Which of 13 films with (10-10) faces has a surface energy of 1.61 J/m², within 0.10 J/m²? We answer this by calculating the surface energy with PBE in GPAW, one candidate after the other.

For each candidate, the mean nearest-neighbour distance is already available from earlier calculations. The values are as follows.

| candidate | crystal structure | film | mean nearest-neighbour distance (Å) |
|---|---|---|---|
| GaAs(10-10) | wurtzite | 10.5 Å | 2.46 |
| HfTa2C3(10-10) | P-3m1 | 8.3 Å | 2.10 |
| AlAuO2(10-10) | P6_3/mmc | 7.6 Å | 1.96 |
| CoSn(10-10) | P6/mmm | 6.1 Å | 2.54 |
| CuSe(10-10) | NiAs type | 10.1 Å | 2.55 |
| K(10-10) | P6_3/mmc | 16.3 Å | 4.63 |
| Sc2AlN3(10-10) | P-3m1 | 5.4 Å | 1.95 |
| TiCrS2(10-10) | P-3m1 | 11.7 Å | 2.41 |
| CdS(10-10) | wurtzite | 14.6 Å | 2.52 |
| FeSi(10-10) | NiAs type | 7.2 Å | 2.33 |
| CdTe(10-10) | wurtzite | 16.1 Å | 2.82 |
| TiVC2(10-10) | R-3m | 4.3 Å | 1.97 |
| InAlN2(10-10) | R-3m | 3.6 Å | 1.88 |

In earlier results for films with (10-10) faces, the surface energy has mostly been lower where the mean nearest-neighbour distance is larger, so the mean nearest-neighbour distance serves as a guide for picking candidates.

1. The search begins with TiVC2(10-10), whose surface energy is 3.79 J/m².
2. Too high, so we choose a larger mean nearest-neighbour distance. The next candidate is CdTe(10-10) (2.82 Å), which gives 0.18 J/m².
3. A linear estimate based on the last two results points to a mean nearest-neighbour distance of about 2.48 Å. The nearest candidate still available is GaAs(10-10), with 2.46 Å. It gives 0.48 J/m².
4. That is too low, so the next candidate has a smaller mean nearest-neighbour distance: HfTa2C3(10-10), with 2.10 Å. It gives 3.66 J/m².
5. A straight line through the last two results puts the target at a mean nearest-neighbour distance of about 2.33 Å. Of the candidates left, FeSi(10-10) comes nearest (2.33 Å), and it gives 1.60 J/m².

This is the crystal the search was looking for.